At which strain along [0001] under uniaxial stress does the maximum zone-centre phonon frequency without LO shift of Al5C3N (P6_3/mmc) come to 876.4 cm⁻¹, within 4.0 cm⁻¹? Calculations with PBEsol in VASP 6.6.1 answer this. Only the settings -2, -1, 0, +1 and +2 % are available for this search.

At +1 %, the first calculation gives 814.3 cm⁻¹. The value is too low, and a single run gives no direction, so the next run uses -1 %. It yields 853.2 cm⁻¹.

By a linear estimate from the last two runs, the target lies at about -2.2 %. At the nearest setting, -2 %, the result is 874.2 cm⁻¹. This meets the target of 876.4 cm⁻¹ within the tolerance, so no further run follows.

The runs above are summarized in the next table, in the order in which they took place.

```
strain (%)  max. phonon at Γ, no LO shift (cm⁻¹)
1                                          814.3
-1                                         853.2
-2                                         874.2
```